At which biaxial strain in the (001) plane does AlGa3P4 (Amm2) have a volume per atom of 21.328 Å³, within 0.050 Å³? The calculations below, done with PBE in the unnamed plane-wave code, answer this. Settings other than -2, -1, 0, +1 and +2 % cannot be run.

Starting at 0 % gives 20.877 Å³. The value so far is too low. Since stretching a crystal usually gives it more volume, the next run was +1 %, which gave 21.107 Å³. The last two runs give a linear estimate of about +2.0 %. The next run is at +2 %, the nearest setting, and gives 21.334 Å³. That is close enough to 21.328 Å³, so no further runs are needed.